Exercise: screening crystals that contain bromine by effective electron mass

Among 10 crystals that contain bromine, one with an effective electron mass of 0.364 mₑ, within 0.010 mₑ, is to be found. Candidates are calculated one by one with r2SCAN in GPAW. The atomic positions and cell shapes come from an earlier relaxation with PBE.

From earlier calculations we already know the band gap of every candidate. These values are collected in the following table.

| candidate | structure | band gap (eV) |
|---|---|---|
| Cs3KBr4 | Im-3m | 4.604 |
| CsSnBr3 | cubic perovskite | 0.784 |
| CsRbSn2Br6 | P4/mmm | 0.763 |
| CsTlBrF | P4mm | 3.108 |
| Li6Br3N | I4/m | 2.758 |
| CsTlHBr | P4mm | 2.140 |
| CsTlIBr | P4/mmm | 3.133 |
| Sr2Bi2BrClO4 | Amm2 | 3.720 |
| CsK3Br4 | Im-3m | 4.530 |
| RbSnBr3 | cubic perovskite | 0.723 |

We can be guided by a trend seen before in crystals that contain bromine: those with a larger band gap mostly have a larger effective electron mass.

The first candidate is CsSnBr3, and its effective electron mass comes out as 0.145 mₑ. This is too low, so we turn to a crystal with a larger band gap: Li6Br3N, with 2.758 eV. It gives 0.360 mₑ. This crystal meets the requirement, and we stop here after two runs.